Debye temperature among crystals of two elements

Search among 9 crystals of two elements for a Debye temperature of 368.0 K, within 9.0 K. Each Debye temperature is calculated separately, with PBEsol in Quantum ESPRESSO 7.5. The mean atomic mass of each candidate is already known:

\begin{tabular}{lrr}
\hline
candidate & structure & mean atomic mass (u) \\
\hline
SnC & wurtzite & 65.4 \\
La2O3 & R-3c & 65.2 \\
ScPt & CsCl type & 120.0 \\
PbO & P4\_2/mmc & 111.6 \\
ScPt2 & cubic Laves & 145.0 \\
AlH3 & R-3c & 7.5 \\
MgSe & NiAs type & 51.6 \\
Cu3Ir & Cu3Au type & 95.7 \\
TaMo & Cmmm & 138.4 \\
\hline
\end{tabular}

For crystals of two elements, a higher mean atomic mass mostly goes with a lower Debye temperature. We use this to pick the next candidate. First candidate: ScPt, giving 255.4 K. The last result is too low. So a crystal with a lower mean atomic mass is next: Cu3Ir, with 95.7 u. It gives 327.0 K. Draw a straight line through the last two results. The target falls at a mean atomic mass of roughly 81.8 u. Next: SnC, with 65.4 u. It gives 477.3 K. The search ends without a match. The results so far and the search rule place the wanted mean atomic mass between 65.4 u and 95.7 u. No untried candidate has a mean atomic mass in that range. The closest result was that of Cu3Ir, at 327.0 K.